The aim was a strain normal to the plane of −1.246 % for Mg4CuO5 (I4/mmm), with a tolerance of 0.200 %, reached by varying the biaxial strain in the (001) plane. All runs were done in UPET at the PET-OMat-S level. Runs were available for -2, -1, +1 and +2 %, and only for these.

A first run was made at +1 %. It gave −0.864 %.

The value so far was too high. Because a crystal that is stretched in a plane usually gets thinner across it, the next run used +2 %, which gave −1.626 %.

For the target of −1.246 %, the search stopped at the neighbouring settings +1 % and +2 %, whose results lay on opposite sides of it and outside the tolerance. Of these, +2 % came closer, with −1.626 %. A straight-line estimate between the two gave about +1.5 %.